The aim is the share of Mg replaced by Zn at which MgTe (NiAs type) has a density of 5.3 g/cm³ (tolerance 0.1 g/cm³). Runs were done with OFR2 in VASP 6.6.1. There are no runs outside 0, 16.7, 50, 83.3 and 100 %, so intermediate settings cannot be checked.

The initial calculation at 0 % gives 5.0 g/cm³. Too low at the extreme setting means the remaining settings are all on one side. The next run uses 50 % and returns 5.9 g/cm³. A straight line through the last two runs hits the target at about 17 %. The nearest available setting is 16.7 %, which gives 5.3 g/cm³. This meets the target within the tolerance. Total: three runs.